**Screening crystals of space group Cmm2 that contain germanium by volume per atom**

The question is which of 11 crystals of space group Cmm2 that contain germanium comes within 0.50 Å³ of a volume per atom of 21.08 Å³. Calculations with r2SCAN in VASP check one candidate at a time. The mean atomic mass of every candidate is already known:

| candidate | mean atomic mass (u) |
|---|---|
| Hf3Ge2PbC2 | 114.0 |
| Si2GeSnO8 | 31.3 |
| Ta3Ge2PbC2 | 114.9 |
| Zr3Ge2PbC2 | 81.3 |
| HfSiGeSnO8 | 43.8 |
| Hf2SiGeO8 | 48.8 |
| TiNbSiGe | 60.4 |
| Zr3HfGe2C2 | 77.7 |
| WMoSi2Ge2 | 80.2 |
| Si3Ge2SnC2 | 46.5 |
| Si5Ge3 | 44.8 |

Earlier results on crystals of space group Cmm2 that contain germanium guide the selection. Where the mean atomic mass is higher, the volume per atom is mostly larger as well.

The first calculation treats Hf2SiGeO8 and yields 10.41 Å³. The value is too low. Next comes Hf3Ge2PbC2, with a higher mean atomic mass of 114.0 u, and it gives 21.77 Å³. The value is too high. Next comes Zr3Ge2PbC2, with a lower mean atomic mass of 81.3 u, and it gives 22.25 Å³. The result for Zr3Ge2PbC2 breaks the expected trend and moves away from the target, so more than the mean atomic mass counts. Since the value is too high, we choose Zr3HfGe2C2, whose mean atomic mass is lower at 77.7 u. Its result is 20.99 Å³. This crystal meets the target of 21.08 Å³. The search ends after four runs.